This section looks for the pressure at which the lattice thermal conductivity at 300 K of GeO2 (rutile) is 57.6 W/(m K), within 0.8 W/(m K). All runs use PBEsol in VASP. Calculations can be carried out only at the following settings: 0, 4, 8 and 16 GPa.

A first run at 0 GPa yields 40.5 W/(m K). With the first run at the end of the available range and its result too low, all remaining candidates lie on one side. 4 GPa is tried next and gives 46.0 W/(m K). A straight line through the last two runs reaches the target at about 12.4 GPa. The nearest available setting is 16 GPa, which gives 57.4 W/(m K). That result lies within the tolerance, so the search stops here after three runs.